Which of 12 crystals that contain silicon has a formation energy of 0.131 eV/atom, within 0.020 eV/atom? To answer this, the formation energy is calculated candidate by candidate at the r2SCAN level using GPAW 26.7.0. The candidates are listed below together with their volume per atom, as obtained in earlier calculations.

```
candidate       structure  volume per atom (Å³)
SiGe2Sn              Pmm2                 24.95
V2Mo2Si5Ge3          Amm2                 13.72
Si12GeSnC10          Amm2                 11.92
ZrWSi2Ge2              C2                 15.88
W3MoSi7Ge            Pmm2                 13.67
SiGe2                C2/m                 21.91
Si5Sn7                 Pm                 28.02
Si2GeC              I-42d                 14.99
ZrNiRuSi2           I-4m2                 14.51
Ti2WSi5Ge              C2                 14.03
PtSiPb       half-Heusler                 21.15
HfTi3Si4             Pmmm                 15.22
```

The choice of candidates is guided by the observation, from earlier results for crystals that contain silicon, that a larger volume per atom tends to coincide with a higher formation energy.

For the first candidate, ZrWSi2Ge2, the calculated formation energy is -0.225 eV/atom. With the value too low, a larger volume per atom is sought, and SiGe2 (21.91 Å³) is selected. It returns 0.012 eV/atom. A linear estimate based on the two latest results gives a volume per atom of about 24.94 Å³. The closest remaining crystal, SiGe2Sn (24.95 Å³), yields 0.090 eV/atom. A linear estimate from the last two results suggests that the target corresponds to a volume per atom near 26.55 Å³. The nearest remaining candidate is Si5Sn7, with 28.02 Å³, which yields 0.146 eV/atom. With 0.146 eV/atom, Si5Sn7 satisfies the target of 0.131 eV/atom after four runs.